Screening crystals that contain oxygen for a specified elastic constant C11

Find, among 14 crystals that contain oxygen, one with an elastic constant C11 of 47 GPa within 10 GPa. Each candidate is calculated in turn with MACE-MPA-0 in MACE 0.3.16. From earlier calculations, the candidates have the following values of formation energy.

```
candidate           formation energy (eV/atom)
Li5BiO (F-43m)                         -0.8686
Li2BiPO6 (R3)                          -1.7419
Ba2NbAlO6 (P4/mmm)                     -2.9625
HfNb3O8 (R-3m)                         -2.7363
Na7AgO4 (R-3m)                         -0.9874
Mg2AlIn3O8 (R-3m)                      -2.2517
LaNbGe2O8 (I-4m2)                      -2.3670
LaSc3O6 (R3)                           -3.6349
GaAg2BiO4 (P-3m1)                      -1.0054
ThSiO4 (I4_1/amd)                      -3.5410
HfNbGe2O8 (P422)                       -2.4532
ZnCdO2 (P-4m2)                         -1.3333
Sc2Ga3In3O12 (R3)                      -2.2699
Li6IClO2 (P4/mmm)                      -1.7168
```

Earlier results for crystals that contain oxygen show that a higher formation energy mostly goes with a lower elastic constant C11. This guides the choice.

Candidate 1 is ZnCdO2, which gives 163 GPa. The result is above the target, so we move to a higher formation energy and take Li5BiO, at -0.8686 eV/atom. Result: 51 GPa. This crystal meets the tolerance and ends the search.